My aim was a crystal with a longitudinal speed of sound of 6.6 km/s, within 0.1 km/s, chosen from 11 crystals that contain molybdenum. I calculated each candidate's longitudinal speed of sound in turn with r2SCAN in the unnamed code. Here is the mean nearest-neighbour distance of each candidate, as found in earlier calculations.

```
candidate             mean nearest-neighbour distance (Å)
MoSiC2 (P3m1)                                      1.9325
HfMoN (P3m1)                                       2.1634
PtRhMo2 (P4mm)                                     2.6921
Rb3Mo2Cl9 (P6_3/mmc)                               2.6478
CoMo2 (I4/mcm)                                     2.4783
TiNbMoC2 (R3m)                                     2.1311
NbMoN2 (Imm2)                                      2.1920
TaNbMo2 (Cmmm)                                     2.7513
TiNiWMo (F-43m)                                    2.6609
NbMo (CsCl type)                                   2.7879
TaWMo2 (Cmm2)                                      2.7229
```

Earlier results offer a useful hint for crystals that contain molybdenum. Those with a larger mean nearest-neighbour distance mostly have a lower longitudinal speed of sound, so I chose with that in mind.

I started with TaNbMo2, which gives 5.3 km/s. The value is too low, so the next candidate has a smaller mean nearest-neighbour distance: CoMo2, at 2.4783 Å, giving 6.6 km/s. This crystal fits the target of 6.6 km/s, and I stopped there after two runs.